At which biaxial strain in the (100) plane does ZrHfS4 (C2/m) have a minimum direct gap of 0.728 eV? A deviation of up to 0.005 eV is accepted. The search uses PBE+D3(BJ) calculations run in VASP. No runs can be made at settings other than -1, -0.5, 0, +0.5 and +1 %.

The first setting is −1 %. It yields 0.674 eV. Run 1 used the outermost setting. The value was below the target. Settings past this end do not exist. The search therefore continues inward with 0 %. This run gives 0.729 eV. The tolerance is met. The search concludes with two runs in total. An exact 0.728 eV would follow at roughly −0.018 %, by interpolation between runs.